**Finding the biaxial strain in the (10-10) plane that gives ZnTe (wurtzite) a chosen maximum zone-centre phonon frequency without LO shift**

The aim is to find the biaxial strain in the (10-10) plane at which ZnTe (wurtzite) has a maximum zone-centre phonon frequency without LO shift of 184.6 cm⁻¹, within 1.0 cm⁻¹. The runs use r2SCAN in the unnamed code. Runs can be made at -2.4, -1.2, 0, +1.2 and +2.4 % only.

A first calculation at 0 % yields 177.3 cm⁻¹.

This is too low. One run does not show which way to go. A second run is made at +2.4 %. It gives 172.3 cm⁻¹.

A straight line through the last two runs reaches the target at about -3.5 %. The nearest available setting is -2.4 %. It gives 191.3 cm⁻¹.

By a linear estimate, the target lies at about -0.7 %. The run is made at -1.2 %, the nearest possible setting. It yields 184.1 cm⁻¹.

The value is within the tolerance of the target, so the search stopped.